Among 11 crystals that contain nitrogen, the aim is a Debye temperature of 355.5 K within 20.0 K. Candidates are calculated one after another with PBEsol in VASP.

Known values of volume per atom, from earlier calculations, are collected in the table below for all candidates.

<table>
<tr><th>candidate</th><th>volume per atom (Å³)</th></tr>
<tr><td>ZrHf3N4 (Pm-3m)</td><td>11.4</td></tr>
<tr><td>LiAgPbN2 (P-4m2)</td><td>14.8</td></tr>
<tr><td>TiNbNO3 (P2_1)</td><td>10.1</td></tr>
<tr><td>MoN (P6_3mc)</td><td>9.8</td></tr>
<tr><td>Ga3InN4 (P-4m2)</td><td>12.3</td></tr>
<tr><td>YAlN2 (P-4m2)</td><td>13.9</td></tr>
<tr><td>AlIn3N4 (Pmm2)</td><td>14.1</td></tr>
<tr><td>Au4BrN (P-43m)</td><td>22.1</td></tr>
<tr><td>LuScInN3 (I4mm)</td><td>12.4</td></tr>
<tr><td>Si3N4 (Fd-3m)</td><td>8.3</td></tr>
<tr><td>Ga4As3N (P-43m)</td><td>19.4</td></tr>
</table>

Among crystals that contain nitrogen, a larger volume per atom has mostly gone with a lower Debye temperature in earlier results, and the search uses this as a guide.

The first candidate is Si3N4, with a Debye temperature of 1290.7 K.

The next candidate, Au4BrN, has a larger volume per atom (22.1 Å³), as the last result was too high. It gives 61.8 K.

Next is Ga4As3N, with a volume per atom of 19.4 Å³, closest among the remaining candidates to the estimate of 18.8 Å³ from a straight line through the last two results. It gives 347.1 K.

With this crystal found, the search is complete after three runs.